**A target density among crystals that contain gold**

Calculations with PW91 in SIESTA are used, one candidate at a time, to find which of 10 crystals that contain gold has a density of 5.5 g/cm³ to within 0.4 g/cm³.

Listed below is the mean atomic mass of each candidate, which is already known.

| candidate | structure | mean atomic mass (u) |
|---|---|---|
| Na4Au2TeC | Amm2 | 78.2 |
| Cs2AuPtH6 | Fm-3m | 66.4 |
| AuPd3 | Cu3Au type | 129.1 |
| AuBiTeSe | R3m | 153.1 |
| Cu2AuAsS4 | P-42m | 65.9 |
| CrAuS2 | R3m | 78.3 |
| TaAu | CsCl type | 189.0 |
| Ba2Au3Sb3O8 | R32 | 84.9 |
| Au5Sn | R32 | 183.9 |
| Ti3Au | Cu3Au type | 85.1 |

Among crystals that contain gold, a higher mean atomic mass has mostly gone with a higher density in earlier results, and the choice of candidates follows this.

Starting with CrAuS2, the calculation gives 7.1 g/cm³.

Too high a result points to a lower mean atomic mass, and Cu2AuAsS4, at 65.9 u, is calculated next, yielding 5.3 g/cm³.

Here the tolerance is met, and this crystal is the one that was looked for.